**Finding the strain along [11-20] under uniaxial stress that gives SiO2 (P6_422) a chosen energy above the undeformed crystal**

The aim is to find the strain along [11-20] under uniaxial stress at which SiO2 (P6_422) has an energy above the undeformed crystal of 0.47 meV/atom, within 0.07 meV/atom. The runs use r2SCAN in GPAW. Runs can be made at -1, -0.5, +0.5 and +1 % only.

The first run is made at +1 %. The result is -0.22 meV/atom.

A result that is too low at an extreme setting leaves settings on one side only. The search therefore continued with +0.5 %. This run gave -0.14 meV/atom.

The value moved toward the target but did not reach it. So -0.5 % is tried next. It gives 0.44 meV/atom.

The value is within the tolerance of the target, so the search stopped.

All runs are given in the following table. They appear in the order in which they were made.

| strain (%) | energy above the undeformed crystal (meV/atom) |
|---|---|
| 1 | -0.22 |
| 0.5 | -0.14 |
| -0.5 | 0.44 |